The task is to find the biaxial strain in the (001) plane at which Al5GaP3N3 (Cm) has a band gap of 1.75 eV, within 0.01 eV. For this, calculations are made with PBE0@PBE in GPAW. For the relaxation of the crystal structures, which was done before these calculations, PBEsol had been used. For this question, the settings at which runs can be carried out are -1, -0.5, 0, +0.5 and +1 %, and no others.

The search is started at +1 %, where 1.77 eV is obtained.

The search was started at an extreme setting, and the result came out too high. Only one direction is left open. With 0 %, the next run yields 1.72 eV.

The next setting is found with a straight line through the last two runs, which meets the target at about +0.60 %. At +0.5 %, the nearest setting available, a value of 1.75 eV is obtained.

The required accuracy has been reached, and the search is finished with three runs.